The task was to find the biaxial strain in the (11-20) plane that brought the mean nearest-neighbour distance of GaAlN2 (P3m1) to 1.895 Å, within 0.002 Å. Each run was a PET-MAD-S 1.6 calculation done in UPET 0.3.1. We could only run calculations at -3, -2, -1 and 0 %, so we limited the search to these settings.

We started at -3 % and got 1.877 Å.

At this point the value was too low. We knew that stretching a crystal usually moves its atoms apart, so we chose -2 % as the next setting, on the side that this pointed to. It gave 1.886 Å.

From the last two points, a straight line gave about -1.0 % for the target. The nearest available setting was -1 %. It gave 1.896 Å.

That result fell within the tolerance of the target, and we ended the search after three runs.